Suppose we need the uniaxial stress of Y2AlGa2InN6 (P1) to be −1.879 GPa, to within 0.200 GPa. At which strain along [001] under uniaxial stress does that happen? Calculations with LDA in VASP can tell us. You cannot pick any value you like here. Runs are possible at -1.5, -0.75, +0.75 and +1.5 %, and at no other settings.

To begin, a run at +1.5 % yields 2.059 GPa.
So far the value is too high. Since more stretching needs more tensile stress, the next setting should lie on the side this points to, so we try +0.75 %. It gives 1.028 GPa.
A straight line through the last two runs reaches the target at about −1.36 %. The nearest available setting is −1.5 %, which gives −1.962 GPa.
That is within the tolerance of the target, so the search is finished.